Which of 8 copper-doped crystals has a substitution energy of 2.868 eV, within 0.100 eV? To find out, the substitution energy is calculated with MACE-MPA-0 in MACE 0.3.16, one candidate at a time. From earlier calculations, the distance to the site's neighbours of each candidate is already known:

| candidate | crystal structure | defect | mean distance to neighbours (Å) |
|---|---|---|---|
| AlPt3 | P4/mbm | Cu-doped, cell of 32 atoms | 2.810 |
| PtRu2 | R32 | Cu-doped, cell of 24 atoms | 2.725 |
| Ni4Pt4Si5Ge3 | Pm | Cu-doped, cell of 32 atoms | 2.611 |
| Mg3Zn2O5 | R-3m | Cu-doped, cell of 40 atoms | 2.169 |
| La2GaIn | P4/mmm | Cu-doped, cell of 32 atoms | 3.238 |
| Ag3Pt | Cu3Au type | Cu-doped, cell of 32 atoms | 2.875 |
| MgS | P6_3mc | Cu-doped, cell of 32 atoms | 2.376 |
| Pd2Ir | CdI2 type | Cu-doped, cell of 27 atoms | 2.749 |

Among copper-doped crystals, a larger distance to the site's neighbours has mostly gone with a lower substitution energy in earlier results, and the search uses this to pick candidates.

For Cu-doped La2GaIn, the first candidate, the result is 0.923 eV. The value is below the target, so the next choice is Cu-doped Ag3Pt, with a smaller distance to the site's neighbours of 2.875 Å, and it gives 0.282 eV. With Cu-doped Ag3Pt, the result drifts away from the target instead of toward it, so factors besides distance to the site's neighbours play a part. The search moves on. Since the result is too low, the search turns to Cu-doped Mg3Zn2O5, whose distance to the site's neighbours is smaller at 2.169 Å. Its result is 4.783 eV. A straight-line estimate from the last two runs calls for a distance to the site's neighbours of around 2.469 Å. Next comes Cu-doped MgS, the nearest remaining candidate at 2.376 Å, which gives 2.911 eV. That is close enough to the target to end the search, after four runs, with this crystal.